We look for the pressure at which In2TeS (R-3m) has a Fermi velocity of 7.50 ×10⁵ m/s, within 0.01 ×10⁵ m/s. The runs use revTPSS in VASP 6.6.1. The relaxed structures come from PBEsol. The available settings are 0, 0.5, 1 and 1.5 GPa. No other settings can be run.

Starting at 0.5 GPa yields 7.43 ×10⁵ m/s. The result is below the target. A single run cannot tell the direction, so the next one is at 1.5 GPa. It gives 7.57 ×10⁵ m/s. From the last two runs, a straight line hits the target at roughly 1.00 GPa. At 1 GPa, the closest setting, the result is 7.50 ×10⁵ m/s. That is close enough to 7.50 ×10⁵ m/s. The search stops after three runs.